# Finding the biaxial strain in the (0001) plane at which MgCl2 (R-3m) reaches a set maximum zone-centre phonon frequency without LO shift

Sought is the biaxial strain in the (0001) plane that brings the maximum zone-centre phonon frequency without LO shift of MgCl2 (R-3m) to 347.65 cm⁻¹, to within 2.00 cm⁻¹, as calculated with PBE+D3(BJ) in VASP. Runs can be done only at -1.2, 0, +1.2 and +2.4 %.

At +1.2 %, the first run gives 336.91 cm⁻¹. Since the value is too low and a single run gives no direction, a second run follows at 0 %, with 348.12 cm⁻¹. This is within the tolerance, so the search ends here. Exactly 347.65 cm⁻¹ would lie near +0.05 %, interpolated between the runs.